### Which of the crystals of three elements reaches a target volume per atom

Which of 10 crystals of three elements has a volume per atom of 13.2 Å³, within 0.6 Å³? We calculate the volume per atom candidate by candidate with SevenNet-l3i5 in SevenNet 0.13.0. For each candidate we already know the mean atomic mass, given below:

| candidate | structure | mean atomic mass (u) |
|---|---|---|
| Ba3EuSi8 | Cmmm | 65.72 |
| Zn3CdSe4 | Amm2 | 78.05 |
| Zr3GeO8 | Amm2 | 39.52 |
| TiSnO3 | cubic perovskite | 42.91 |
| AlBSb2 | P3m1 | 70.33 |
| Ni2HgSi | P4/mmm | 86.52 |
| In3Sb2As | P3m1 | 110.48 |
| CoNiSi4 | R-3m | 38.33 |
| PdTeSe | C2/m | 104.33 |
| ScTaS2 | P-3m1 | 72.51 |

Earlier results for crystals of three elements show that those with a higher mean atomic mass mostly have a larger volume per atom. This guides the choice of the next candidate. We start with ScTaS2. The calculation gives 16.4 Å³. The result lies above the target. We move to a lower mean atomic mass and choose Ba3EuSi8 (65.72 u), which yields 24.5 Å³. Against the rule of thumb, Ba3EuSi8 takes us further from the target, so the mean atomic mass alone does not decide. The search goes on. To lower the result, we pick CoNiSi4, whose mean atomic mass is lower at 38.33 u. The calculation gives 13.0 Å³. The result lies within the tolerance. We take this crystal as the answer and end the search.